Which biaxial strain in the (0001) plane gives SiGe2Sn (P3m1) a density of 4.91 g/cm³ within 0.01 g/cm³? Runs with PBEsol in VASP 6.6.1 answer this. Only the settings -1.5, -0.75, 0, +0.75 and +1.5 % are available for runs.

Run 1 at +0.75 %: 4.85 g/cm³. Current value: too low. Because stretching a crystal usually lowers its density, the search moves to 0 % and obtains 4.91 g/cm³. That matches 4.91 g/cm³ within tolerance, and the search stops here, after two runs.